Target: volume per atom of YScAlN3 (P3m1) equal to 11.65 Å³, within 0.01 Å³. The biaxial strain in the (0001) plane needed is found from PBE calculations in Quantum ESPRESSO 7.5. No settings other than 0, +0.5, +1 and +1.5 % can be run.

Run 1, at 0 %: 11.56 Å³. Result so far: too low. It is known that stretching a crystal usually gives it more volume. Accordingly, +1 % was run next and gave 11.74 Å³. By a straight line through the two latest results, the target lies at about +0.50 %. The run at +0.5 %, nearest to it, gives 11.65 Å³. This is within the tolerance, and the search ends.